Calculations with PBEsol in CP2K 2026.2 are used to find the share of S replaced by Se at which Cr3Ag2TeS6 (P-62m) has a density of 6.96 g/cm³, to within 0.06 g/cm³. At settings other than 0, 16.7, 66.7, 83.3 and 100 %, no runs could be done.

Starting at 83.3 % gives a value of 6.75 g/cm³. The value is too low. Since a single run does not show the direction, a second run follows at 100 %, giving 6.94 g/cm³. This is within the tolerance, so the search ended after two runs.